**Screening crystals that contain antimony for a target Young's modulus**

Which of 10 crystals that contain antimony has a Young's modulus of 96.81 GPa, within 2.00 GPa? We calculate the Young's modulus for one candidate at a time with r2SCAN+D3(BJ) in VASP.

For each candidate, earlier calculations supply the mean nearest-neighbour distance, shown in the table that follows.

```
candidate           mean nearest-neighbour distance (Å)
AlSb (wurtzite)                                    2.66
Sb2Te3 (R-3m)                                      3.03
Al3InSb2As2 (Amm2)                                 2.55
Sb2Te2Se3 (C2/m)                                   2.73
InSb (zinc blende)                                 2.82
Al3GaSb2As2 (Amm2)                                 2.52
Al3Sb2P (Imm2)                                     2.47
AlGaInSb3 (P3m1)                                   2.68
GaSb (zinc blende)                                 2.64
Sb4TeSe5 (Cm)                                      2.83
```

The choice follows a trend in earlier results for crystals that contain antimony: where the mean nearest-neighbour distance is larger, the Young's modulus is mostly lower.

The search begins with InSb. Its Young's modulus comes out at 58.73 GPa.

The result lies below the target. We move to a smaller mean nearest-neighbour distance and take Al3InSb2As2 (2.55 Å), which yields 86.70 GPa.

Since the value is too low, the next choice is Al3Sb2P, with a smaller mean nearest-neighbour distance of 2.47 Å. The calculation returns 95.90 GPa.

This meets the target of 96.81 GPa, and the search stops after three runs.